At which strain along [001] under uniaxial stress does NbH2 (fluorite) have a volume per atom of 8.05 Å³, to within 0.01 Å³? Calculations with PET-OMat-S in UPET 0.3.1 are used to answer this. For now, the runs are limited to the settings -2.4, -1.2, 0, +1.2 and +2.4 %.

Starting at 0 %, the calculation gives 8.00 Å³. The value so far is too low. Because stretching a crystal usually gives it more volume, the next run uses +1.2 %, which gives 8.03 Å³. A straight line through the last two runs reaches the target at about +2.0 %. The nearest available setting is +2.4 %, which gives 8.06 Å³. With this result inside the tolerance, no further runs are needed.